We search for the biaxial strain in the (010) plane that brings the density of Co6AsP (C2) to 8.507 g/cm³. The tolerance is 0.005 g/cm³. All runs use PET-OMat-S in UPET. The settings available for runs are -1.5, -1, -0.5 and 0 %, and no others.

First run: at -0.5 %, the value is 8.469 g/cm³. So far the result is too low. Since stretching a crystal usually lowers its density, the next run uses -1.5 %. The result is 8.537 g/cm³.

A straight line through the last two runs reaches the target at about -1.06 %. The nearest available setting is -1 %. It gives 8.504 g/cm³. This is within the tolerance of the target, 8.507 g/cm³. The search ends here, after three runs.